## Finding a crystal with a set basal-plane thermal expansion coefficient at 300 K among crystals that contain potassium

We search 9 crystals that contain potassium for a basal-plane thermal expansion coefficient at 300 K of 31.8 ×10⁻⁶/K within 1.0 ×10⁻⁶/K, calculating each candidate separately with PBEsol in VASP. Earlier calculations give the bulk modulus of each candidate, listed below.

\begin{tabular}{lr}
\hline
candidate & bulk modulus (GPa) \\
\hline
KSnAs (P6\_3mc) & 27.6 \\
K4ZnAs2 (R-3m) & 16.6 \\
KLaO2 (R-3m) & 71.5 \\
KSnSb (P6\_3mc) & 23.1 \\
KNbO3 (R3m) & 133.1 \\
K3Sb (P6\_3/mmc) & 13.0 \\
KMgSb (P4/nmm) & 24.4 \\
K3Bi (P6\_3/mmc) & 11.7 \\
K3As (P6\_3/mmc) & 14.2 \\
\hline
\end{tabular}

In earlier results, crystals that contain potassium whose bulk modulus is higher mostly show a basal-plane thermal expansion coefficient at 300 K that is smaller. The choice of candidates relies on this.

The first candidate is KNbO3, with a basal-plane thermal expansion coefficient at 300 K of 4.1 ×10⁻⁶/K. That is too low, so the next candidate has a lower bulk modulus: KSnAs, at 27.6 GPa. It gives 10.6 ×10⁻⁶/K. The result falls short of the target. We pick K3Bi, with a lower bulk modulus of 11.7 GPa, and obtain 32.4 ×10⁻⁶/K. This crystal meets the target, and the search ends.